In this part I wanted to find out which of 10 films with (11-20) faces has a surface energy of 2.707 J/m², within 0.100 J/m². I calculated the surface energy for one candidate at a time with PET-OMAD-S in UPET 0.3.1. The table below lists the mean nearest-neighbour distance of each candidate, taken from earlier calculations.

| candidate | crystal structure | film | mean nearest-neighbour distance (Å) |
|---|---|---|---|
| TiNb4AlC2(11-20) | P-6m2 | 6.1 Å | 2.25 |
| Ga2AsP(11-20) | R3m | 7.8 Å | 2.36 |
| YCoO3(11-20) | R-3c | 5.3 Å | 1.93 |
| Cd2HgS3(11-20) | P3m1 | 6.2 Å | 2.47 |
| Si3SnC4(11-20) | R3m | 4.8 Å | 1.85 |
| NaAlSeS(11-20) | R3m | 12.6 Å | 2.48 |
| ZrTaC2(11-20) | R-3m | 9.6 Å | 2.16 |
| ZnHgSeS(11-20) | R3m | 6.0 Å | 2.38 |
| Re3N(11-20) | P-6m2 | 7.0 Å | 2.20 |
| ZnSnAsP(11-20) | R3m | 6.2 Å | 2.43 |

Among films with (11-20) faces, a larger mean nearest-neighbour distance mostly goes with a lower surface energy, according to earlier results. This helped me decide which candidate to try.

I began the search with ZnSnAsP(11-20) and obtained 0.657 J/m².

To bring the result up, I went to Re3N(11-20), which has a smaller mean nearest-neighbour distance (2.20 Å). Its result was 3.703 J/m².

A linear estimate from the last two results pointed to a mean nearest-neighbour distance of about 2.28 Å. I picked TiNb4AlC2(11-20), with 2.25 Å, as the closest remaining crystal and obtained 2.650 J/m².

That meets the target of 2.707 J/m² within the tolerance, so this is the crystal I wanted, found after three runs.